The question here is at which pressure the lattice parameter a of NbN (wurtzite) reaches 3.0970 Å, within 0.0030 Å, and we answer it with PBEsol calculations in GPAW 26.7.0. Now, runs can be done at 0, 3, 6 and 9 GPa, but not at any other setting.

The first run is at 0 GPa, and it comes out at 3.1503 Å.

What we have so far is too high. Physics helps here: pressure usually shortens the lattice parameters. Following that, the next setting is 6 GPa, and it gives 3.1146 Å.

Drawing a straight line through the last two points puts the target near 9.0 GPa, so we go to 9 GPa, the closest available setting, and get 3.0980 Å.

This lands close enough to 3.0970 Å, so we are done after three runs.

Here are all of those runs again, listed in the order we did them.

| pressure (GPa) | a (Å) |
|---|---|
| 0 | 3.1503 |
| 6 | 3.1146 |
| 9 | 3.0980 |